The aim is to find the pressure at which NaCNO (R3m) has a maximum zone-centre phonon frequency without LO shift of 2271.7 cm⁻¹ (tolerance 6.0 cm⁻¹). Calculations were run with CHGNet 0.3.0 in the chgnet package. The available settings are limited to 0, 4, 8 and 12 GPa.

The first run, at 0 GPa, gives 2183.6 cm⁻¹. An undershoot at the very first run, which used the outermost setting, leaves a single direction open. Moving one step in that direction, to 8 GPa, gives 2269.9 cm⁻¹. This is within the tolerance of the target, so the search ends here.